Solution: choosing the pressure that gives WMoO6 (P4/mmm) its wanted volume per atom

The task is to find the pressure at which WMoO6 (P4/mmm) has a volume per atom of 14.35 Å³, within 0.04 Å³. The runs use SevenNet-l3i5 in SevenNet. At settings other than 0, 5, 10 and 15 GPa, no runs are possible.

Run one is made at 10 GPa and gives 13.71 Å³.

Next step: 5 GPa, chosen because the value is too low and pressure lowers the volume per atom. This run gives 14.00 Å³.

A straight line through the last two runs reaches the target at about -1.0 GPa. The nearest available setting is 0 GPa, which gives 14.33 Å³.

With 14.33 Å³ at 0 GPa, the target of 14.35 Å³ is met after three runs.